A formation energy of −1.12 eV/atom, within 0.02 eV/atom, is the target for a search among 11 crystals that contain molybdenum. Each candidate is calculated in turn with PBE+D3(BJ) in GPAW. Values of volume per atom from earlier calculations are available for all candidates. They are given below.

```
candidate	structure	volume per atom (Å³)
Mo2SeS3	Pmn2_1	17.9
NbMoSn2S8	Pmm2	20.3
TiMoS4	P-3m1	17.7
WMo3Se7S	P3m1	19.4
W3MoSe3S5	Pm	18.3
MoTeSe	Cm	21.9
Mo3SnS8	P-6m2	18.3
TaMoAs2I2	Cm	22.5
WMoSe4	P-3m1	19.7
NbMo3Te4Se4	P3m1	22.1
Mo3Se5S	Cm	19.2
```

For crystals that contain molybdenum, earlier results indicate that the formation energy is mostly higher where the volume per atom is larger. Candidates are chosen accordingly. The first candidate is Mo3Se5S, with a calculated formation energy of −0.74 eV/atom. As the last value lies above the target, TiMoS4, with a smaller volume per atom of 17.7 Å³, follows. It yields −1.13 eV/atom. The target of −1.12 eV/atom is met, so this is the crystal that was looked for.